This search looks for a crystal with a minimum optical phonon frequency of 56 cm⁻¹, within 6 cm⁻¹, among 15 crystals that contain aluminium. The minimum optical phonon frequency is calculated with PET-OMAD-S+D3(BJ) in UPET, one candidate at a time.

For each candidate, the bulk modulus is already known from earlier calculations. The table shows these values.

```
candidate   structure  bulk modulus (GPa)
Sc2AlIn2N5        R3m              212.97
NaAlSi2N4         I-4              190.08
ScAl2GaN4         R3m              236.49
Al4SbAs3          R3m               66.18
Al5AsP4           R3m               84.13
Al2GaIn2N5        R3m              168.87
YSc2AlN4         Cmmm              209.57
AlIn2AsP2        P3m1               70.70
Sc2AlInN4        C2/m              206.82
Al3SbAsP         Imm2               70.62
YSc2Al2N5          Cm              203.46
Sc5AlN6          C2/m              219.72
Al2Ga3InN6         Cm              182.25
Al4GaP5          Imm2               86.94
AlCuSi2N4         I-4              234.71
```

Among crystals that contain aluminium, a higher bulk modulus mostly goes with a higher minimum optical phonon frequency. The search uses this to choose the next candidate.

The search starts with Al2Ga3InN6. The result is 94 cm⁻¹. The result lies above the target. The search moves to a lower bulk modulus. The next candidate is Al2GaIn2N5, with 168.87 GPa. It yields 58 cm⁻¹. The target of 56 cm⁻¹ is met by this crystal. The search stops after two runs.